This part searches for a value of the share of In replaced by Al that brings the lattice parameter a of In6SbAs3P2 (Cm) to 18.576 Å. Results within 0.070 Å count as a match. The method is r2SCAN, and the program is VASP. We were limited to runs at 0, 16.7, 66.7, 83.3 and 100 %.

At 66.7 %, the first run gives 17.977 Å. This value is too low. One run does not show which way to go. So a second run is made at 83.3 %. It gives 17.730 Å. The last two runs define a straight line. This line reaches the target at roughly 26 %. The run at the nearest setting, 16.7 %, gives 18.545 Å. This is within the tolerance. The search is complete.